# Which of the crystals that contain arsenic has the wanted band gap?

Here the question is which of 12 crystals that contain arsenic reaches a band gap of 1.094 eV, within 0.070 eV. The candidates are calculated with HSE06 in PySCF 2.15.1, one at a time. Before these calculations, the structures had been relaxed with another method, PBE. We start from the mean atomic mass, which is known for all candidates. It is listed here:

| candidate | structure | mean atomic mass (u) |
|---|---|---|
| AlInAs2 | R3m | 73 |
| Al4Sb2AsP | Pm | 57 |
| In2BSb2As | P3m1 | 93 |
| Al3AsP2 | P3m1 | 36 |
| BaLiAs | P-6m2 | 73 |
| Ga3AlAs4 | P-43m | 67 |
| GaInAsP | P3m1 | 73 |
| AlGaIn2As2P2 | Pm | 67 |
| Al4AsP3 | P-43m | 34 |
| GaAs | wurtzite | 72 |
| GaAl3As4 | P-43m | 56 |
| RuAsP | Pmn2_1 | 69 |

In earlier results for crystals that contain arsenic, the mean atomic mass and the band gap have mostly moved in opposite directions, so that a higher mean atomic mass usually means a smaller band gap. We follow this pattern when choosing the next candidate. Our first choice is Al3AsP2, and its band gap turns out to be 2.103 eV. This is above the target. A higher mean atomic mass should help. Ga3AlAs4 has a mean atomic mass of 67 u, and its result is 1.171 eV. A linear estimate from the two most recent results suggests a mean atomic mass of roughly 70 u. The closest candidate left is RuAsP, at 69 u, which yields 1.116 eV. This crystal therefore meets the target, and the search stops after three runs.